Among crystals that contain tantalum: finding a crystal with a given maximum zone-centre phonon frequency without LO shift

The question was which of 14 crystals that contain tantalum had a maximum zone-centre phonon frequency without LO shift of 931 cm⁻¹, within 20 cm⁻¹. We calculated the maximum zone-centre phonon frequency without LO shift one candidate at a time, with SevenNet-l3i5 in SevenNet 0.13.0.

The table shows the volume per atom of the candidates, as found in earlier calculations.

```
candidate   structure  volume per atom (Å³)
La2TaNbO8          C2                  14.2
Ta2CrWP4         P3m1                  14.9
TaMoAsC          P3m1                  13.8
CaTaNb2O6        Amm2                  12.9
Li2HfTa          Pmm2                  18.8
Ba2TaSnO6      P4/mmm                  14.7
TaGaO4         Cmc2_1                  12.9
Ta2Nb4Se15         Cm                  27.3
TaW2N3          P-6m2                  10.4
HfTaC2          P-3m1                  12.5
Li6TaNbO16         C2                  11.4
TaAlN2O          C2/m                  12.0
TiTa2RuO8        P2/m                  11.5
BaTaNO2          P4mm                  14.5
```

Among crystals that contain tantalum, a larger volume per atom had mostly gone with a lower maximum zone-centre phonon frequency without LO shift in earlier results. We used this to choose.

The first candidate was TaMoAsC. Its maximum zone-centre phonon frequency without LO shift came out as 610 cm⁻¹.

That was too low. So a crystal with a smaller volume per atom came next: Li6TaNbO16, with 11.4 Å³. It gave 945 cm⁻¹.

This was the crystal we were looking for. The search stopped.